Which of 12 crystals of three elements has a band gap of 4.0 eV, within 0.1 eV? The band gap is calculated for one candidate at a time with HSE06@PBE in GPAW 26.7.0. Structural relaxation preceded the calculations and was done with PBEsol.

Known values of mean atomic mass for all candidates:

```
candidate  structure  mean atomic mass (u)
InPO4         P3_121                 34.96
CsK3H4         Pm-3m                 31.78
Cs2PtH6        Fm-3m                 51.88
SrWS4         I4_1/a                 66.62
NaAlTe2       I4/mcm                 76.29
Cd3SeS2         P31m                 80.05
MgSnO3          C2/m                 38.20
LiLuO2      I4_1/amd                 53.48
Na3SbO4         P2/c                 31.84
Ga3P2N            Cc                 47.52
LiGaS2         I-42d                 35.20
Al4CO4        Cmc2_1                 20.44
```

Since earlier results for crystals of three elements show a smaller band gap mostly where the mean atomic mass is higher, the candidates are chosen with this in mind. First comes Al4CO4, whose band gap comes out as 5.1 eV. Too high. Moving to a higher mean atomic mass, the next choice is LiGaS2 (35.20 u), which yields 4.0 eV. The target of 4.0 eV is met within the tolerance by this crystal, and no further candidates are needed.